For PbSe (rock salt), the share of Se replaced by S is varied until the lattice parameter a comes to 6.0859 Å within 0.0100 Å. Method: r2SCAN, program: the unnamed code. Only the settings 0, 25, 50, 75 and 100 % are available for calculation.

Starting at 100 %, a value of 5.9788 Å is found. The first run was made at an end of the available range and gave a value that was too low, so only settings on one side remain. 75 % was run next and gave 6.0328 Å. The linear estimate is about 50 %. Nearest setting: 50 %. Result: 6.0844 Å. This is within the tolerance, and the search ends.